Here the question is which of 15 crystals that contain silicon reaches a minimum direct gap of 2.6 eV, within 0.2 eV. We answer it by calculating one candidate after another with TPSS in VASP. For each candidate, earlier calculations already provide the mean nearest-neighbour distance. The following table summarises these values.

```
candidate         mean nearest-neighbour distance (Å)
Zr3Si3N8 (R3)                                   1.813
HfSiO4 (Imm2)                                   1.705
Si5Ge (I-4m2)                                   2.372
Si7Ge (P-43m)                                   2.370
Si3Sn (P-4m2)                                   2.447
SiCO4 (Imm2)                                    1.438
SiC (P6_3mc)                                    1.889
CaGaSiH (P3m1)                                  2.080
HfSiC2 (R3m)                                    1.970
TiSiO4 (Cmmm)                                   1.830
Mg2SiO4 (spinel)                                1.789
SiGe3 (P-4m2)                                   2.443
FeSi (P2_13)                                    2.265
SiSn (R-3m)                                     2.487
Si2GeN4 (R3m)                                   1.849
```

Among crystals that contain silicon, a larger mean nearest-neighbour distance mostly goes with a smaller minimum direct gap, as earlier results show. The search uses this to pick candidates.

First in line is FeSi, with a calculated minimum direct gap of 0.2 eV.

That is too low, so the next candidate has a smaller mean nearest-neighbour distance: Si2GeN4, at 1.849 Å. It gives 2.7 eV.

This crystal is the one the search looks for, so the search ends.